For 12 crystals that contain rubidium, the volume per atom is calculated with PBEsol in VASP 6.6.1, candidate by candidate, until one reaches 27.35 Å³ within 0.90 Å³.

The mean atomic mass of each candidate is already known and is listed below.

| candidate | structure | mean atomic mass (u) |
|---|---|---|
| Rb2PtI6 | Fm-3m | 125.3 |
| Rb4Al3GaO8 | P-4m2 | 38.8 |
| RbKTc2O8 | I-4 | 37.2 |
| RbP3C5 | Amm2 | 26.5 |
| CsRb3Au7Sn2 | R3m | 154.3 |
| Rb2IBrO6 | Cm | 47.4 |
| Rb3KBr4 | Pm-3m | 76.9 |
| RbVO2 | P4/mmm | 42.1 |
| RbZnH2I3O | Cc | 68.7 |
| Rb4PCl | P-6m2 | 68.0 |
| RbAu3IBrCl2 | P4/mmm | 119.3 |
| RbCd6Au4 | P-6m2 | 140.7 |

The choice of candidate follows a trend from earlier results for crystals that contain rubidium: where the mean atomic mass is higher, the volume per atom is mostly larger as well. The search starts with RbVO2, which gives 14.33 Å³. The result lies below the target. Next is RbAu3IBrCl2, whose mean atomic mass of 119.3 u is higher, and the calculation gives 26.88 Å³. That is within the tolerance, which ends the search with this crystal.